## Search over pressure for a target mean nearest-neighbour distance in Zr2Pb4Sb2O13 (Imm2)

We search for the pressure at which the mean nearest-neighbour distance of Zr2Pb4Sb2O13 (Imm2) reaches 2.0688 Å within 0.0010 Å, using PET-MAD-S 1.6 calculations in UPET 0.3.1. The available settings are limited to 0, 3, 6 and 9 GPa.

A first run at 0 GPa gives a value of 2.0778 Å. So far the result is too high. From physics, pressure usually brings the atoms closer together. This points to 6 GPa, and the run gives 2.0606 Å. A linear estimate from the last two runs places the target near 3.1 GPa. We run the closest available setting, 3 GPa, and obtain 2.0691 Å. The result meets the target of 2.0688 Å within the tolerance, so the search stops after three runs.